# Screening crystals that contain silicon by longitudinal speed of sound

This entry identifies which of 14 crystals that contain silicon has a longitudinal speed of sound of 5.10 km/s, within 0.20 km/s. It calculates the longitudinal speed of sound for one candidate at a time with LDA in the unnamed plane-wave code. The candidates and their known mean atomic masses are as follows.

```
candidate             mean atomic mass (u)
Ti2Pt2SiGe (P-4m2)                   97.77
Si7Ge8Sn (F-43m)                     56.02
SiGe3N4O2 (P1)                       33.40
Si7GeSnC7 (R3m)                      29.50
ZnFe2Co4Si (P4/nmm)                  55.11
SiSn3C4 (P-43m)                      54.03
Mg2Si (antifluorite)                 25.56
LuNbSiGeO8 (I-4m2)                   41.38
WSiGe (Cmme)                         94.85
LaNbSi2O8 (I-4m2)                    34.66
Si7Ge3SnC5 (Cm)                      37.08
Mg2SiGeAs4 (I-4)                     56.13
ZrSi3O8 (Cmmm)                       25.29
YNbSiGeO8 (I-4m2)                    34.21
```

For crystals that contain silicon, earlier results link a higher mean atomic mass to a lower longitudinal speed of sound in most cases. The choice of the next candidate follows this trend.

1. The first candidate is Si7Ge8Sn. Its longitudinal speed of sound is 5.94 km/s.
2. That is too high, so the next candidate has a higher mean atomic mass: Mg2SiGeAs4, with a mean atomic mass of 56.13 u. It gives 4.98 km/s.

The crystal therefore fits the target, which ends the search.